Using VASP with PBEsol, we search for the pressure at which KNaTa2O6 (Amm2) has a static permittivity of 182.6, to within 7.0. Runs can be done at 2.5, 5, 7.5 and 10 GPa, but not at any setting in between or beyond.

A first calculation at 10 GPa yields 166.9. The value from the first run, taken at one end of the settings, is too low. Settings on one side are all that is left to try. Next comes 5 GPa, giving 219.9. A linear estimate from the last two runs points to about 8.5 GPa. We use 7.5 GPa, the nearest setting we can run, and obtain 184.2. This lies within the tolerance, and we stop here after three runs.